### Screening crystals of 5 elements by elastic constant C33

One at a time, 10 crystals of 5 elements are calculated with PET-MAD-S 1.6 in UPET 0.3.1 until one has an elastic constant C33 of 109 GPa, within 6 GPa.

The table lists the volume per atom for each candidate, taken from earlier calculations.

| candidate | volume per atom (Å³) |
|---|---|
| AlGaIn2Sb2As2 (P-4m2) | 28.636 |
| Ga2In2SbAsP2 (P3m1) | 25.663 |
| Zr2Ti2NbWN6 (P3m1) | 10.717 |
| Cd6Hg2Te6SeS (R3m) | 33.185 |
| NaLiTaVO6 (R3) | 10.616 |
| Al4In4Sb3AsP4 (R3m) | 26.638 |
| CuAgHgGeS4 (I-4) | 21.457 |
| CuAg3Ge4P4S4 (R3m) | 20.907 |
| AlGa3In4Sb4As4 (R3m) | 28.708 |
| Ga4In2Sb4AsP (P3m1) | 28.237 |

In earlier results for crystals of 5 elements, the elastic constant C33 was mostly lower where the volume per atom was larger. This rule, limited to crystals of 5 elements, informs the selection.

1. The search starts with Zr2Ti2NbWN6, whose elastic constant C33 comes out at 338 GPa.
2. Too high. The next candidate should have a larger volume per atom, so Cd6Hg2Te6SeS (33.185 Å³) is tried. It gives 63 GPa.
3. A straight line through the two latest results meets the target at a volume per atom of about 29.427 Å³. AlGa3In4Sb4As4 (28.708 Å³) is the nearest still untried, and it gives 101 GPa.
4. On a linear estimate the target needs a volume per atom of about 27.765 Å³. Among the remaining candidates, Ga4In2Sb4AsP is closest at 28.237 Å³. Its result is 107 GPa.

Having found the crystal that meets the target, the search stops after four runs.